### Crystals that contain indium with a prescribed elastic constant C44

Task: find, among 11 crystals that contain indium, a crystal whose elastic constant C44 is 35.6 GPa (tolerance 2.0 GPa). Method: LDA, program: VASP, one candidate per run.

From earlier calculations, the formation energy of every candidate is known. The values are:

| candidate | structure | formation energy (eV/atom) |
|---|---|---|
| In3AsP2 | I-4m2 | -0.2092 |
| Al2InP3 | P3m1 | -0.4551 |
| In4Sb2AsP | I-4 | -0.1346 |
| ScInN2 | P4/mmm | -1.0993 |
| Al2In3AsP4 | R3m | -0.3348 |
| In2SbAs | P-4m2 | -0.1211 |
| YInAg2Se4 | I-4 | -0.6539 |
| ScInN2 | R-3m | -1.1375 |
| AlGaIn2Sb4 | P-4m2 | -0.0940 |
| ScIn3O6 | R3 | -2.4145 |
| AlInO3 | R32 | -2.6250 |

Earlier results for crystals that contain indium show that those with a higher formation energy mostly have a lower elastic constant C44. This guides the choice of the next candidate. First candidate: ScInN2 (R-3m), with 91.5 GPa. To lower the result, AlGaIn2Sb4 is taken next, with a higher formation energy of -0.0940 eV/atom. It gives 32.9 GPa. A straight line through the last two results puts the target at a formation energy of about -0.1421 eV/atom. Of the remaining candidates, In4Sb2AsP comes nearest (-0.1346 eV/atom). It gives 33.9 GPa. This crystal meets the target 35.6 GPa within the tolerance, so it is the one sought. The search ends after three runs.